I searched for the strain along [0001] under uniaxial stress at which the volume per atom of Cu (hcp) comes to 11.41 Å³, with a tolerance of 0.01 Å³, running PBEsol in VASP 6.6.1. For this I'm restricted to runs at -1.6, -0.8, 0, +0.8 and +1.6 %.

My first run was at 0 %, which gives 11.36 Å³. So far the value is too low. We know that stretching a crystal usually gives it more volume, so the next setting I tried was +0.8 %. It gave 11.41 Å³. That falls inside the tolerance, and the search took two runs in total.